## Finding the strain along [001] under uniaxial stress at which Nb2O5 (Cmmm) reaches a wanted mean nearest-neighbour distance

For Nb2O5 (Cmmm), we ask which strain along [001] under uniaxial stress gives a mean nearest-neighbour distance of 1.934 Å, with a tolerance of 0.001 Å, and answer it with PBEsol runs in the unnamed code. Runs can be performed at -1, 0, +1 and +2 %, but not at any intermediate setting.

Our first run is at 0 % and gives 1.930 Å. So far the value is too low. We know that stretching a crystal usually moves its atoms apart, so the search continues with +2 % and obtains 1.939 Å. By a linear estimate the target lies near +0.9 %. The nearest setting we can use is +1 %, which gives 1.935 Å. That result meets the target of 1.934 Å within the tolerance, and we stop after three runs.

All the runs described above appear in the following table, in the order in which they were made.

```json
[
  {"strain (%)": 0, "mean nearest-neighbour distance (Å)": 1.930},
  {"strain (%)": 2, "mean nearest-neighbour distance (Å)": 1.939},
  {"strain (%)": 1, "mean nearest-neighbour distance (Å)": 1.935}
]
```